The biaxial strain in the (10-10) plane giving a volume per atom of 12.90 Å³ ± 0.02 Å³ for ScAl2InN4 (P3m1) is sought. Runs are made with CHGNet 0.3.0 in the chgnet package. Only the settings -3, -2, -1 and 0 % are available for calculation.

The search begins at -1 %, which gives 12.78 Å³.

Because stretching a crystal usually gives it more volume, and the value obtained so far is too low, the search was moved to 0 %. This run gave 12.90 Å³. This meets the target of 12.90 Å³ within the tolerance. No further runs were made.